Search among 14 crystals that contain tungsten for a maximum zone-centre phonon frequency without LO shift of 718.03 cm⁻¹ within 20.00 cm⁻¹, calculating one candidate at a time with PET-OMAD-S in UPET.

Each candidate already has a calculated volume per atom, listed below.

```
candidate          volume per atom (Å³)
TaNbWC3 (P3m1)                   10.740
TiAl4W (Amm2)                    15.300
Hf2W5N7 (C2/m)                   10.480
Ta4WC5 (I4/m)                    10.805
WGeO5 (Amm2)                     12.419
W2Si3Ge (Cmmm)                   13.765
MgW2O6 (P-31m)                   11.170
Ti3W3Si4 (Amm2)                  14.280
W4N3 (I4/mmm)                    10.893
TiCuPtW (P4mm)                   14.502
TaWGe (P4/nmm)                   16.126
AlWMo2 (P4_2/mmc)                14.989
TiTaWC3 (I4mm)                   10.383
W3Mo2Si10 (C2/m)                 13.333
```

Among crystals that contain tungsten, a larger volume per atom has mostly gone with a lower maximum zone-centre phonon frequency without LO shift in earlier results. The choice follows this. First candidate: AlWMo2, maximum zone-centre phonon frequency without LO shift 349.79 cm⁻¹. The result is too low, so MgW2O6 follows, its volume per atom smaller at 11.170 Å³. Result 682.58 cm⁻¹. By a straight line through the last two points, the target lies near 10.763 Å³ in volume per atom. TaNbWC3 (10.740 Å³) is nearest and gives 689.50 cm⁻¹. The value lies below the target, and a candidate with a smaller volume per atom is taken: Hf2W5N7 (10.480 Å³), which gives 667.33 cm⁻¹. The result for Hf2W5N7 goes the wrong way. Volume per atom does not decide everything. Search goes on. Since the result is below the target, the next candidate has a smaller volume per atom. The choice is TiTaWC3 (10.383 Å³), which gives 716.17 cm⁻¹. It is within tolerance, so this is the crystal sought.